Which of the crystals that contain gallium comes closest to a target mean nearest-neighbour distance

Among 9 crystals that contain gallium, which one reaches a mean nearest-neighbour distance of 2.804 Å, within 0.030 Å? Candidates are calculated one by one with PET-MAD-S 1.6 in UPET. Already known for every crystal is the mean atomic mass, given in the table below.

| candidate | structure | mean atomic mass (u) |
|---|---|---|
| Ti6GaIn | P-6m2 | 59 |
| Ga2InSb2N | I-4m2 | 85 |
| ScAl2GaN4 | P-42m | 28 |
| GaInTe2H2 | Pmm2 | 74 |
| Ga2In2N3F3 | R3 | 47 |
| Al2GaPN2 | Cm | 30 |
| GaNiPdAs | Pmn2_1 | 77 |
| GaIn5Sb6 | P3m1 | 115 |
| GaIn5As6 | Cm | 91 |

Among crystals that contain gallium, a higher mean atomic mass mostly goes with a larger mean nearest-neighbour distance, at least in earlier results. That is a useful guide here.

I began with GaNiPdAs and got a mean nearest-neighbour distance of 2.400 Å.

To bring the value up, GaIn5Sb6 is next, as its mean atomic mass is higher (115 u). The result is 2.786 Å.

Close enough: this is the crystal that was wanted.